The task is to find the pressure that brings the lattice parameter b of GaInAsP (Pmm2) to 4.0429 Å, within 0.0020 Å. Each run is a PBEsol calculation in Quantum ESPRESSO 7.5. Only the settings 0, 0.5, 1 and 2 GPa are open to us.

At 0 GPa, the first run yields 4.0800 Å. So far the value is too high. We know that pressure usually shortens the lattice parameters. The search therefore moves to 0.5 GPa. The result is 4.0703 Å. A straight line through the last two runs reaches the target at about 1.91 GPa. The nearest available setting is 2 GPa. It gives 4.0427 Å. This meets the target within the tolerance. The search took three runs.